## Finding the pressure at which CaMg2Sb2 (P-3m1) reaches a target Poisson's ratio

Which pressure gives CaMg2Sb2 (P-3m1) a Poisson's ratio of 0.2554? We accept results within 0.0030. The calculations use VASP 6.6.1 with PBEsol. The available settings are 0, 2, 4, 6 and 8 GPa. Runs at any other setting are not possible.

The first run, at 0 GPa, gives 0.2354. The first setting lies at the end of the range. Its value is too low. So the search continues on the one side that is left, with 4 GPa. This gives 0.2705. The linear estimate from the last two runs is about 2.3 GPa. The closest setting we can use is 2 GPa. There the result is 0.2534. This is close enough to 0.2554. The search ends after three runs.